Which of 10 films with (010) faces that contain germanium has a work function of 2.570 eV, within 0.040 eV? To find out, we calculate the work function with PBEsol in GPAW for one candidate after another.

Earlier calculations give the mean nearest-neighbour distance for every candidate, as shown in the following table.

| candidate | crystal structure | film | mean nearest-neighbour distance (Å) |
|---|---|---|---|
| TiPtGe2(010) | Pmc2_1 | 12.9 Å | 2.5250 |
| HfTiGe2(010) | Amm2 | 7.6 Å | 2.6685 |
| YAlGe(010) | Cmcm | 20.6 Å | 2.7897 |
| Ti2SiGe(010) | P-6m2 | 5.2 Å | 2.5122 |
| SiGeC(010) | Imm2 | 5.1 Å | 2.0104 |
| NbWSi2Ge2(010) | Cm | 6.6 Å | 2.5638 |
| PtGe(010) | Pnma | 7.4 Å | 2.4619 |
| Si3Ge3Sn2Pb4(010) | – | 8 Å, Pb at the surface | 2.6173 |
| CoNiSiGe(010) | Pmn2_1 | 10.5 Å | 2.2996 |
| VGeSn(010) | Fdd2 | 4.5 Å | 2.5484 |

The choice is guided by what earlier results show for films with (010) faces that contain germanium: where the mean nearest-neighbour distance is larger, the work function is mostly smaller.

1. First we calculate HfTiGe2(010), which gives 3.921 eV.
2. The result lies above the target, so the search moves to a larger mean nearest-neighbour distance. YAlGe(010), at 2.7897 Å, gives 2.592 eV.

That is within tolerance: YAlGe(010) gives 2.592 eV. The search is finished after two runs.